## Screening crystals that contain platinum by density

The search covers 13 crystals that contain platinum. The goal is a density of 7.65 g/cm³ within 0.40 g/cm³, calculated for each candidate in turn with SevenNet-l3i5 in SevenNet 0.13.0. You start from the known mean atomic masses of the candidates, listed below.

| candidate | structure | mean atomic mass (u) |
|---|---|---|
| FeCoNi3Pt3 | P-4m2 | 109.51 |
| Ni3PtSi4 | Pm | 60.44 |
| Cu6PtRh | P-6m2 | 84.91 |
| TiPt | CsCl type | 121.47 |
| PtMoSe4 | Cmmm | 101.15 |
| NiPd2Pt2Ge | Pmmm | 122.39 |
| VCo2PtSi2 | P2_1/m | 70.01 |
| Mn5CoPt2 | I4/mmm | 90.47 |
| PdPt2 | P6_3/mmc | 165.53 |
| Pt2Ru3 | I4/mmm | 138.67 |
| Pt3W | I4/mmm | 192.27 |
| MnCoNiPt | Pmm2 | 91.91 |
| DyLuPt2Bi2 | P-4m2 | 190.93 |

Earlier results for crystals that contain platinum show that a higher mean atomic mass mostly goes with a higher density. We use this to choose the next candidate. VCo2PtSi2 comes first, with a density of 9.45 g/cm³. That is too high, so the next candidate has a lower mean atomic mass: Ni3PtSi4, with 60.44 u. It gives 7.76 g/cm³. The value is close enough to 7.65 g/cm³, so this crystal is the answer.